The Drude plasma energy of NiB (Cmcm) is to be brought to 4.877 eV, within 0.007 eV, by adjusting the biaxial strain in the (001) plane. Each run is a PBEsol calculation in VASP 6.6.1. Calculations are available at the following settings only: 0, +1, +2 and +3 %.

At 0 %, the starting point, the result is 4.991 eV.

At the extreme setting used first, the value was too high. This leaves only the settings on one side to be tried. The run at +2 % gives 4.875 eV. That result lies within the tolerance, and the search is complete.